Fe2GeSn (P-6m2): setting the formation energy by share of Ge replaced by Si

The question is which share of Ge replaced by Si brings the formation energy of Fe2GeSn (P-6m2) to −0.114 eV/atom, within 0.002 eV/atom. Calculations with PBEsol in VASP answer it. Runs are possible only at 0, 33.3, 66.7 and 100 %.

First setting: 100 %. Result: −0.141 eV/atom.

The first setting lay at the edge of the range. The resulting value was too low. The search could only continue in one direction. It continued with 33.3 %. The value there is −0.115 eV/atom. This is within the tolerance. The search ends.